# Electronic permittivity of LaAgO2 (R-3m) as a function of pressure

The aim is to find the pressure at which LaAgO2 (R-3m) has an electronic permittivity of 5.212, within 0.010. Method: PBEsol in the unnamed plane-wave code. Calculations can be done at 0, 2.5, 5 and 10 GPa and at no other setting.

First run: 2.5 GPa, result 5.020. That is too low, and one run does not show which way to go. A second run at 10 GPa gives 5.216. That result is close enough to 5.212. The search stops after two runs.